Which of 12 crystals that contain tellurium comes to a density of 6.9 g/cm³, within 0.1 g/cm³, is found by calculating the candidates one after another with PBE+D3(BJ) in VASP 6.6.1.

To guide the choice, the table below gives the mean atomic mass of each candidate, which is known in advance.

| candidate | structure | mean atomic mass (u) |
|---|---|---|
| HfTeSe | P2/m | 128.4 |
| Sb4Te2Se3S | Cm | 101.1 |
| VInTe4 | P-6m2 | 112.7 |
| HfTeS | P3m1 | 112.7 |
| GaInTe2 | P3m1 | 109.9 |
| VMoTeSe3 | P3m1 | 85.2 |
| BiSbTe2Se | Pm | 133.0 |
| Bi4SbAs3Te6Se6 | Pm | 121.1 |
| Bi2SbTe3 | P3m1 | 153.8 |
| Sb8Te5S7 | Pm | 91.8 |
| TiPtTe4 | C2/m | 125.6 |
| Hf3Nb2Te10 | P-3m1 | 133.2 |

Previous results for crystals that contain tellurium point to a pattern. Those with a higher mean atomic mass tend to have a higher density, and this pattern steers the search. The first candidate is Sb8Te5S7, whose density comes out at 5.6 g/cm³. To bring the value up toward the target, we take Bi4SbAs3Te6Se6, with a higher mean atomic mass of 121.1 u. Its result is 7.2 g/cm³. The last result lies above the target, which calls for a lower mean atomic mass. The candidate VInTe4, at 112.7 u, yields 7.0 g/cm³. This is close enough to the target of 6.9 g/cm³, so this crystal is the one the search was looking for, found after three runs.